Pressure as a control on the electronic permittivity of AgHF2 (R-3m)

The aim here is to find the pressure at which AgHF2 (R-3m) attains an electronic permittivity of 3.698, to within 0.060. The electronic permittivity is computed with PBEsol in VASP. No settings other than 0, 4, 8 and 12 GPa were considered in the runs.

Starting at 0 GPa, the result is 2.477. A value that is too low at the very end of the range leaves only one direction open. The search accordingly moves to 4 GPa, where the result is 3.325. The last step went in the right direction but not far enough, so the next run goes further, to 12 GPa. It gives 3.724. This meets the target of 3.698 within the tolerance, which concludes the search after three runs. Interpolated between the runs, the setting for exactly 3.698 is about 11.48 GPa.